## Choice of pressure for a target band gap in MgF2 (rutile)

The pressure at which the band gap of MgF2 (rutile) equals 7.394 eV, to within 0.030 eV, is found by calculations in Quantum ESPRESSO 7.5 with PBEsol. Only the following settings are available for calculation: 0, 2.5, 5, 7.5 and 10 GPa.

Starting at 0 GPa gives 6.937 eV. The first run lies at a limit of the range, and its result is too low. Only one direction is left. The run at 5 GPa gives 7.246 eV. A straight line through the last two runs reaches the target at about 7.4 GPa. The nearest available setting is 7.5 GPa, which gives 7.386 eV. The deviation from the target 7.394 eV is within the tolerance. The search ends here.

The complete sequence of runs is given in the following table.

| pressure (GPa) | band gap (eV) |
|---|---|
| 0 | 6.937 |
| 5 | 7.246 |
| 7.5 | 7.386 |